I looked for the pressure at which the lattice parameter a of GeSb2Te2Se2 (R-3m) reaches 4.129 Å, within 0.002 Å, by calculating it with r2SCAN in VASP. Only 0, 0.5, 1 and 2 GPa can be used as settings.

The first run, at 0.5 GPa, gives 4.142 Å. At this point the result was too high. It is known that pressure usually shortens the lattice parameters, so the next run used 2 GPa and gave 4.107 Å. A straight line through the last two runs reaches the target at about 1.06 GPa. The nearest available setting is 1 GPa, which gives 4.130 Å. This falls within the tolerance, which ends the search after three runs.